Target: a density of 3.023 g/cm³ ± 0.006 g/cm³ for SiGeSnS6 (Cc). Runs with PET-OMat-S in UPET vary the biaxial strain in the (001) plane until the target is met. Runs are possible only at -3, -2, -1 and 0 %.

At 0 %, the first result is 2.942 g/cm³.
The value so far is too low. Since stretching a crystal usually lowers its density, the next run uses -1 %. It gives 2.983 g/cm³.
A straight line through the last two runs reaches the target near -2.0 %. The nearest available setting is -2 %, which gives 3.020 g/cm³.
The target of 3.023 g/cm³ is reached at -2 %, where the value is 3.020 g/cm³.

All runs described above appear here in the order of their execution.

```
strain (%)	density (g/cm³)
0	2.942
-1	2.983
-2	3.020
```